### Controlling the mean nearest-neighbour distance of Al3InO6 (Cm) through the biaxial strain in the (010) plane

To determine the biaxial strain in the (010) plane at which Al3InO6 (Cm) attains a mean nearest-neighbour distance of 1.844 Å, within 0.001 Å, a series of MACE-MPA-0 calculations was carried out in MACE. Only the settings 0, +0.8, +1.6 and +2.4 % can be examined, as the runs are restricted to these values.

The search begins at 0 %, where the value is 1.834 Å.

It is known that stretching a crystal usually moves its atoms apart. As the result so far was too low, the search continued with +1.6 %, yielding 1.844 Å.

That result falls within the tolerance, which brought the search to an end.